Using PBE in VASP 6.6.1, I look for the biaxial strain in the (001) plane at which the density of ZnSnO3 (P2/c) equals 6.76 g/cm³, within 0.01 g/cm³. I can only run the calculations at -3, -2, -1 and 0 %, so the answer must be picked from these settings.

At 0 %, the first result is 6.58 g/cm³. The current result is too low. I use the fact that stretching a crystal usually lowers its density to choose the side, and run -1 %. The result is 6.66 g/cm³. The linear estimate from the last two runs is about -2.2 %. I use -2 %, the nearest available setting, which gives 6.76 g/cm³. That is within the tolerance, which ends the search.